**Setting biaxial strain in the (001) plane to obtain a target mean nearest-neighbour distance for Na2CO3 (C2/m)**

For Na2CO3 (C2/m), the biaxial strain in the (001) plane was sought at which the mean nearest-neighbour distance equalled 1.6804 Å to within 0.0005 Å. The runs used PET-OMAD-S in UPET 0.3.1. The set of settings at which runs could be made was restricted to -1.5, 0, +1.5 and +3 %.

Starting at +1.5 %, the calculated value was 1.6789 Å.

Because stretching a crystal usually moves its atoms apart, a result that was too low indicated which side to search next. The workflow ran +3 % and obtained 1.6801 Å. With the result within the tolerance around the target of 1.6804 Å, the search was complete after two runs.